At which biaxial strain in the (11-20) plane does the density of BaO (NiAs type) come to 6.310 g/cm³, within 0.008 g/cm³? Calculations with r2SCAN in VASP answer this. No values are stored for settings other than -2.4, -1.6, -0.8 and 0 %.

A first calculation at 0 % yields 6.203 g/cm³. So far the result is too low, and stretching a crystal usually lowers its density. This points to -0.8 % as the next setting. It gives 6.258 g/cm³. A linear estimate from the previous two runs gives about -1.56 %. Next comes -1.6 %, the nearest available setting, with 6.310 g/cm³. Since this lies within the tolerance of the target, no further runs are needed.

In the order in which they were made, the runs described above are as follows.

```
strain (%)	density (g/cm³)
0	6.203
-0.8	6.258
-1.6	6.310
```